**Finding the biaxial strain in the (001) plane that gives GaInCu2Se4 (I-4) its target strain normal to the plane**

We want the biaxial strain in the (001) plane at which the strain normal to the plane of GaInCu2Se4 (I-4) comes to 3.164 %, give or take 0.300 %. Calculations with PBEsol in the unnamed code should tell us. For this study, runs are limited to -2.4, -1.2, +1.2 and +2.4 %, with nothing in between.

The first run, at −1.2 %, gives 1.518 %. So far the result is too low. We know that a crystal that is stretched in a plane usually gets thinner across it, so that points to −2.4 % as the next setting. It gives 3.019 %. Close enough to the target of 3.164 %, so we are done after two runs.